The band gap of SnO (single layer) should come to 2.89 eV, within 0.01 eV. The question is which strain along a shortest lattice vector under uniaxial stress achieves this, and LDA calculations in FLEUR settle it. The geometries used here were relaxed in advance with PBEsol. The calculations could be run only at 0, +1, +2 and +4 %.

The search begins at +2 %, which gives 2.93 eV. So far the value is too high. To learn which way to move, we also run at +1 %. That gives 2.95 eV.

The last two runs define a straight line. It hits the target at roughly +4.0 %. At +4 %, the nearest setting, the value is 2.87 eV. The search ends without a match. Settings +2 % and +4 % are neighbours, and the target of 2.89 eV lies between their results. Neither result is within the tolerance, though. The closer of the two is +4 %, at 2.87 eV. A straight line between them would reach the target at about +3.3 %.

The table that follows sums up the runs, from first to last.

| strain (%) | band gap (eV) |
|---|---|
| 2 | 2.93 |
| 1 | 2.95 |
| 4 | 2.87 |